**Locating a wanted surface energy among films with (10-10) faces**

For 14 films with (10-10) faces I look for a surface energy of 1.0 J/m², allowing 0.1 J/m². The surface energy is calculated in the unnamed plane-wave code with PBEsol, one candidate after another.

I list the mean nearest-neighbour distance of each candidate as found in earlier calculations.

```
candidate       crystal structure    film  mean nearest-neighbour distance (Å)
GaCuO2(10-10)                R-3m   4.3 Å                               1.8299
InAs(10-10)              wurtzite   7.4 Å                               2.5951
TiCoGe(10-10)               P-62m  15.8 Å                               2.4276
CuSn(10-10)             NiAs type   3.6 Å                               2.5293
Ni2Cu7(10-10)               P-31m  15.0 Å                               2.4491
Cr2N(10-10)                 P-31m  12.3 Å                               1.8806
InNi3(10-10)             P6_3/mmc   9.1 Å                               2.4557
MnInCu4(10-10)             P6_3mc   8.4 Å                               2.5050
ThRh2(10-10)             P6_3/mmc  16.2 Å                               2.6931
Mn2P(10-10)                 P-62m  10.4 Å                               2.2819
TiReSi(10-10)               P-62m  19.5 Å                               2.4842
RhTe2(10-10)            CdI2 type  10.2 Å                               2.5723
Sr3P2(10-10)                P-3m1   4.4 Å                               2.9354
Ti2CN(10-10)                 R-3m   5.2 Å                               1.9441
```

Among films with (10-10) faces, a larger mean nearest-neighbour distance has mostly gone with a lower surface energy in earlier results. I let this guide which candidate to try.

1. Beginning with GaCuO2(10-10), I get 1.8 J/m².
2. Too high. I therefore pick Ti2CN(10-10), whose mean nearest-neighbour distance is larger at 1.9441 Å, and obtain 3.9 J/m².
3. Contrary to the rule of thumb, Ti2CN(10-10) lands further from the target. The mean nearest-neighbour distance evidently does not decide everything, and the search goes on. To bring the value down I take Sr3P2(10-10), whose mean nearest-neighbour distance of 2.9354 Å is larger. It yields 1.1 J/m².

This crystal fits 1.0 J/m², and it ends the search after three runs.